### Finding the strain along [100] under uniaxial stress that gives LiNbO3 (C2/m) a chosen transverse strain

Suppose we want the transverse strain of LiNbO3 (C2/m) to be 0.30 %, within 0.03 %. At which strain along [100] under uniaxial stress does this happen? We find out through calculations with PBEsol, run in VASP. Only -1.6, -0.8, +0.8 and +1.6 % are available as settings for the runs, and any answer must be chosen from among them.

Our first calculation, at +1.6 %, yields -0.27 %. Because the current value is too low, we need to push it the other way. Here a basic physical fact helps: a crystal that is stretched in one direction usually shrinks across it. Following it, we choose -0.8 % and obtain 0.16 %. If we draw a straight line through the two most recent results, it meets the target near -1.58 %. We therefore run at -1.6 %, the closest available setting, and get 0.32 %. This is close enough to 0.30 % to count as a match, so no further runs are needed. In total we made three runs.